For MnBiSbTe4 (single layer), we look for the biaxial strain in its plane that brings the film height to 10.374 Å, allowing a deviation of 0.020 Å, and we do so by running PBE calculations in GPAW. Here the choice is limited: a run can be performed at 0, +1.2, +2.4 and +3.6 %, and at no other setting.

The first run, at 0 %, gives 10.768 Å. A value that is too high at an end of the range tells us which way to go, since settings exist on one side only. The next step is +2.4 %, and this run gives 10.504 Å.

By a linear estimate from the last two runs, the target should lie at about +3.6 %. The run at +3.6 %, the nearest setting available, gives 10.370 Å. Since this is within the tolerance of the target, the search ends at this point.